We have 10 point defects in crystals that contain cadmium. We want one with a change in volume per atom of 7.22 %, give or take 0.20 %. Each candidate is calculated separately with PBE in VASP.

Here is the distance to the site's neighbours of each candidate. We know these from earlier calculations.

```
candidate   crystal structure                                                               defect  mean distance to neighbours (Å)
Zn2CdSe3                 P3m1                                           Te-doped, cell of 24 atoms                            2.642
HgCdSe2                 P-4m2  Sb-doped, +0.5% biaxial strain in the (001) plane, cell of 32 atoms                            2.809
CdHg2S3                  P3m1                                           Cu-doped, cell of 24 atoms                            2.341
AlInCdO4                  R3m                                           Ag-doped, cell of 28 atoms                            2.203
Cd5HgSe4S2               P3m1                                                                5% In                            2.643
CdHgS2                    R3m                                            P-doped, cell of 28 atoms                            2.504
Zn3Cd2O5                   Cm                                           Cl-doped, cell of 30 atoms                            2.558
VInCd2As4                 I-4                                           Au-doped, cell of 32 atoms                            2.580
Cd4TeS3                  Amm2                                                              16.7% I                            3.061
CdSn5O6                  Pmm2                                           Sb-doped, cell of 24 atoms                            2.111
```

Among point defects in crystals that contain cadmium, earlier results link the two properties. A larger distance to the site's neighbours mostly comes with a larger change in volume per atom. That guides the next choice.

The search begins with Cl-doped Zn3Cd2O5. Its change in volume per atom is 3.87 %. The result is too low, so the next distance to the site's neighbours should be larger. Sb-doped HgCdSe2 has 2.809 Å. It gives 1.23 %. The result for Sb-doped HgCdSe2 moved away from the target. That goes against the rule of thumb. So the distance to the site's neighbours is not all that matters. We fell short. So we pick Cd4TeS3 with 16.7% I, which has a larger distance to the site's neighbours of 3.061 Å. The result is 7.22 %. That is close enough to the target. This crystal is the one, and it took three runs to find.